The aim is a mean nearest-neighbour distance of 2.705 Å (tolerance 0.003 Å) for Sr2NCl (R-3m), to be reached by adjusting the biaxial strain in the (0001) plane. All runs are carried out with VASP at the LAK level. Calculations are available only at the settings -4.5, -3, -1.5 and 0 %.

The first run, at 0 %, gives 2.761 Å. Because stretching a crystal usually moves its atoms apart, a value that is too high indicates on which side the search should continue. Accordingly, -1.5 % is tried next, and 2.742 Å is obtained. From a straight line through the two latest points, the target is expected at about -4.4 %. A run at -4.5 %, the nearest possible setting, gives 2.705 Å. The result agrees with the target, 2.705 Å, to within the tolerance. The search is therefore stopped.